## Screening crystals of space group I-4 for a target band gap

Problem: which of 10 crystals of space group I-4 has a band gap of 2.413 eV, within 0.100 eV? The band gap is calculated for one candidate at a time with LDA in GPAW 26.7.0. Before these calculations, all structures were relaxed with a different method, r2SCAN.

The mean atomic mass of each candidate is already known and listed below.

```
candidate,mean atomic mass (u)
AlAsS4,38.36
GaAsS4,45.48
ZnCu2GeTe4,96.94
BPS4,28.34
InAsS4,53.00
In2HgSe4,106.59
HfTiV4H8,31.30
Si5GeN8,23.22
Cd2GeSnAs4,89.48
MgCd4S5,63.42
```

For crystals of space group I-4, a higher mean atomic mass mostly goes with a smaller band gap, as earlier results show. We use this to choose.

A first calculation on In2HgSe4 returns 0.487 eV. Too low, then. Next is InAsS4, whose mean atomic mass of 53.00 u is lower, and it yields 1.775 eV. Next, a linear estimate gives a mean atomic mass of about 26.45 u, and BPS4, with 28.34 u, is the closest candidate left. It gives 2.412 eV. This is the crystal we were looking for, so the search ends.